We are looking for a crystal among 12 crystals of three elements whose volume per atom is 10.13 Å³, give or take 0.70 Å³. Each candidate is calculated separately with r2SCAN+D3(BJ) in the unnamed plane-wave code. The following table gives the known mean atomic mass for each candidate.

| candidate | structure | mean atomic mass (u) |
|---|---|---|
| Ga5AsP4 | Imm2 | 54.7 |
| Al3Ga5Se8 | P3m1 | 66.3 |
| SnBr2F2 | Cmmm | 63.3 |
| BaCu2O2 | I4_1/amd | 59.3 |
| PtTeSe | P3m1 | 133.9 |
| Bi4TeSe5 | R3m | 135.8 |
| Be2IBr3 | Cm | 64.1 |
| Si3CN4 | Pm | 19.0 |
| YIO | P4/nmm | 77.3 |
| MgZn2N2 | P-3m1 | 36.6 |
| CdCN2 | R-3m | 38.1 |
| InAu3Sb2 | I4/mmm | 158.2 |

For crystals of three elements, earlier results suggest that the mean atomic mass and the volume per atom rise together: a higher mean atomic mass mostly means a larger volume per atom. The choice of candidate follows this rule. The first candidate is PtTeSe, and its volume per atom comes out as 22.44 Å³. That is too high, so we move to a crystal with a lower mean atomic mass: Ga5AsP4, at 54.7 u. It gives 20.44 Å³. To bring the result down, we choose Si3CN4, whose mean atomic mass of 19.0 u is lower. Its result is 10.52 Å³. This is the one we were looking for, found after three runs.